We require a crystal, from 14 crystals that contain magnesium, whose effective electron mass is 0.81 mₑ (tolerance 0.03 mₑ). Each candidate is calculated in turn with VASP at the SCAN level. All structures were first relaxed at the PBE level. For each candidate, the minimum direct gap from previous calculations is tabulated below.

| candidate | structure | minimum direct gap (eV) |
|---|---|---|
| CaMgH4 | P2_1/m | 3.60 |
| MgGeN2 | R-3m | 3.13 |
| MgCO3 | Pnma | 5.25 |
| Mg2Hg3Te4S | Cm | 0.30 |
| Mg2ZrSnO6 | P4/mmm | 1.64 |
| Mg4TeSe3 | P-43m | 2.62 |
| MgSnO2 | Imma | 2.41 |
| MgZnAl4O8 | F-43m | 4.94 |
| MgZnTe2 | P-4m2 | 1.86 |
| MgSe | P6_3mc | 3.18 |
| CaMgSO | Pmmm | 1.01 |
| Mg6ZnCdSe8 | C2/m | 1.07 |
| Mg6ZnSnSe8 | C2/m | 1.86 |
| Mg2SiSnN4 | I-4 | 2.73 |

For crystals that contain magnesium, previous results indicate that the effective electron mass is mostly larger where the minimum direct gap is larger. The choice of the next candidate follows this trend. First candidate: MgSnO2, giving an effective electron mass of 0.31 mₑ. This is below the target, so a crystal with a larger minimum direct gap was chosen next: CaMgH4, whose minimum direct gap is 3.60 eV. It gives 0.79 mₑ. That matches the target of 0.81 mₑ, so this is the crystal being looked for.